The density of HfMoN2 (P-6m2) is to reach 11.747 g/cm³, within 0.020 g/cm³, by a suitable choice of biaxial strain in the (0001) plane. Calculations with PBEsol in GPAW find it. We may compute the crystal at -0.75, 0, +0.75 and +1.5 % and at no other setting.

A first run at 0 % yields 11.861 g/cm³. So far the result is too high, and stretching a crystal usually lowers its density. This points to +1.5 %, which gives 11.657 g/cm³. Drawing a straight line through the last two points puts the target near +0.84 %. We run the nearest setting, +0.75 %, and get 11.759 g/cm³. Close enough to 11.747 g/cm³, within the tolerance. Done.